I sought, among 13 crystals that contain gallium, a crystal with a minimum direct gap of 0.91 eV within 0.20 eV. The minimum direct gap was computed with B1WC in VASP 6.6.1, one candidate at a time. The geometries come from an earlier relaxation with r2SCAN. The candidates and their known mean atomic masses are as follows.

| candidate | mean atomic mass (u) |
|---|---|
| Ga2InAs3 (Imm2) | 80 |
| LaGaO3 (R-3c) | 51 |
| InGaZnO4 (R3m) | 45 |
| Ga2TeSeS (Cc) | 76 |
| Ga2InSb3 (Imm2) | 103 |
| Al2GaAsP2 (I-4m2) | 43 |
| Al5GaAs6 (P-4m2) | 55 |
| GaIn3P4 (P3m1) | 67 |
| TaGaO4 (C2/m) | 52 |
| AlGa4In3N8 (Pm) | 48 |
| AlGa2Ag3S6 (P31c) | 57 |
| Al3GaRu2 (C2) | 59 |
| Al5GaSb6 (P-4m2) | 78 |

Among crystals that contain gallium, a higher mean atomic mass has mostly gone together with a smaller minimum direct gap in earlier results, and I let this guide my choice.

I began with Ga2TeSeS, for which the minimum direct gap comes out as 2.84 eV.

Since the value exceeds the target, the next candidate should have a higher mean atomic mass. I chose Ga2InSb3 (103 u) and obtained 0.45 eV.

The result is below the target. Moving to a lower mean atomic mass, I took Ga2InAs3, at 80 u, which gives 0.83 eV.

With this, I have found the crystal sought. The search took three runs.